The pressure at which LaYO3 (P3m1) reaches a set lattice parameter c

At which pressure does the lattice parameter c of LaYO3 (P3m1) come to 5.9056 Å, within 0.0100 Å? The search answers this with PET-OMat-S calculations in UPET. Calculations are available only at 0, 2.5, 5, 7.5 and 10 GPa.

The starting point is 7.5 GPa. There the value is 5.8374 Å. A result that is too low calls for a change of setting. The change is chosen because pressure usually shortens the lattice parameters. 2.5 GPa is taken next. It yields 5.9746 Å. By a straight line through the last two results, the target lies at about 5.0 GPa. Of the available settings, 5 GPa is nearest. It yields 5.9043 Å. This value is close enough to the target. The search is complete.